### Finding the strain along [001] under uniaxial stress at which NaBr (rock salt) reaches a target density

At which strain along [001] under uniaxial stress the density of NaBr (rock salt) comes to 3.221 g/cm³, within 0.004 g/cm³, is settled here by calculations with WC in Quantum ESPRESSO. Only the settings -2, -1, 0, +1 and +2 % were available for the runs.

At 0 %, the first run yields 3.243 g/cm³. It is known that stretching a crystal usually lowers its density. With the present value too high, the next run therefore uses +1 %, which yields 3.221 g/cm³. The tolerance is satisfied at this point, which concludes the search.